Among 11 crystals of space group P-4m2 that contain copper, the crystal with a mean nearest-neighbour distance of 2.33 Å, within 0.02 Å, was searched for by calculating candidates individually with PBEsol in VASP 6.6.1. The candidates and their known mean atomic masses are listed in the table below.

```
candidate    mean atomic mass (u)
Co3Ni3CuPt                  76.44
Ti2CuSb3                    87.43
CrCuTe2                     92.69
In3CuSb2S2                  89.46
Zr2CuAuSi4                  69.41
Al3CuAs2Te2                 68.69
RbVCuN2                     45.59
AlFeCu3Pd3                  74.09
Cu2SO                       43.79
Al2Co2NiCu                  49.01
KCrCuN2                     36.53
```

Earlier data for crystals of space group P-4m2 that contain copper suggest that the mean atomic mass and the mean nearest-neighbour distance vary together: where the mean atomic mass is higher, the mean nearest-neighbour distance is mostly larger as well. The choice of candidates followed this pattern.

The search started with AlFeCu3Pd3, yielding 2.60 Å. Since the value was too high, Al2Co2NiCu was calculated next, its mean atomic mass of 49.01 u being lower. The result was 2.34 Å. This crystal thus satisfies the target of 2.33 Å and concludes the search.